**Finding the biaxial strain in the (0001) plane that gives YAuO2 (P6_3/mmc) a chosen volume per atom**

Calculations with PBEsol in VASP determine the biaxial strain in the (0001) plane that brings the volume per atom of YAuO2 (P6_3/mmc) to 16.069 Å³ within 0.020 Å³. Calculations can be run at -0.5, 0, +0.5 and +1 % and at no other settings.

At +1 % the value is 16.377 Å³. Current value: too high. Because stretching a crystal usually gives it more volume, the search moves to +0.5 % and obtains 16.271 Å³. By a straight line through the last two runs, the target lies at about −0.45 %. Run at −0.5 %, the nearest available: 16.059 Å³. Done: −0.5 %, 16.059 Å³, after three runs.